This section determines the biaxial strain in the (0001) plane for which YCr2BiO6 (R3) has a mean nearest-neighbour distance of 2.0931 Å, with a tolerance of 0.0007 Å. The calculations were done with GPAW 26.7.0 at the PBE level. Calculations are available only at the following settings: 0, +1.2, +2.4 and +3.6 %.

Run 1 at 0 % gives 2.0847 Å. The current result is too low. Since stretching a crystal usually moves its atoms apart, the next run uses +1.2 %, on the side this indicates. It gives 2.0890 Å.

The linear estimate is +2.3 %. The next run is therefore at +2.4 %, and it gives 2.0936 Å. This meets the target of 2.0931 Å within the tolerance, and the search stops here.